Matching a target ionisation energy within a set of films that contain lead

Sequential PBEsol calculations in VASP are used to identify, among 9 films that contain lead, a crystal with an ionisation energy of 6.5 eV within 0.1 eV. For each candidate, the band gap is available from earlier calculations and is given in the table below.

```
candidate           crystal structure                     film  band gap (eV)
SrMg4PbC2O2(11-20)                  –   8 Å, Pb at the surface           0.51
CdPbTeSe(11-20)                  P3m1                    9.2 Å           1.32
PbF2(001)                  P2_12_12_1                   12.1 Å           4.17
BaSn2PbS4(010)                   C2/m                    8.4 Å           1.43
BaPbTe2(110)                        –  10 Å, Pb at the surface           0.79
CaPbS2(11-20)                    R-3m                    4.1 Å           2.64
CdPb3Te4(11-20)                  R-3m                    6.7 Å           0.31
Sn2Pb3Te3Se2(010)                Imm2                    6.3 Å           0.67
Cd2Pb3Te4Se(11-20)               R-3m                    4.4 Å           1.11
```

The selection is guided by earlier results for films that contain lead: in these, band gap and ionisation energy mostly increase together. The first candidate, CaPbS2(11-20), gives an ionisation energy of 5.0 eV. The value falls short of the target. PbF2(001), whose band gap is larger at 4.17 eV, is calculated next. It gives 6.5 eV. This is the crystal that was sought, and the search ends.